Finding the share of Se replaced by S that gives Cu2HgSnSe4 (I-42m) a chosen volume per atom

Calculations with HSE06 in VASP 6.6.1 are used to find the share of Se replaced by S at which the volume per atom of Cu2HgSnSe4 (I-42m) comes to 22.43 Å³, within 0.20 Å³. Only the settings 0, 25, 50, 75 and 100 % are available for runs.

Starting at 25 %, the calculation gives 24.02 Å³. This lies above the target. To see which way the value moves, a second run is made at 50 %, which gives 23.20 Å³. Following a straight line through the last two runs, the target lies near 73 %. The next run uses 75 %, the nearest setting, and gives 22.36 Å³. The target, 22.43 Å³, is reached within the tolerance, so the search ends.